Among 13 crystals of space group Cm, a crystal with a transverse speed of sound of 2.675 km/s ± 0.100 km/s is sought. Candidates are calculated one by one with PET-MAD-S 1.6 in UPET 0.3.1. For all candidates the mean atomic mass is available in advance, as listed below.

| candidate | mean atomic mass (u) |
|---|---|
| Ga2In2Sb2AsP | 89.81 |
| Si12Ge3Sn | 42.10 |
| Cd7Te5SeS | 109.71 |
| Al2Ga2P3N | 37.54 |
| Ga2SnPbAs2P2 | 84.64 |
| Al3GaInSb5 | 87.43 |
| VGaSb4S10 | 58.02 |
| Al2InAsP2 | 50.94 |
| TaNb5N6 | 60.79 |
| Cd2HgSeS2 | 94.75 |
| Al3GaPN3 | 27.96 |
| Cd2Cu4Si2TeSe7 | 75.97 |
| Al2GaSb2As | 73.69 |

Earlier results for crystals of space group Cm show that those with a higher mean atomic mass mostly have a lower transverse speed of sound. This guides the choice of candidates.

The search begins with Cd2HgSeS2, for which the calculated transverse speed of sound is 1.547 km/s. Since the result falls short of the target, the search turns to Al2GaSb2As, whose mean atomic mass is lower, at 73.69 u. Its result is 2.657 km/s. This is within the tolerance of the target, so this crystal is the one sought.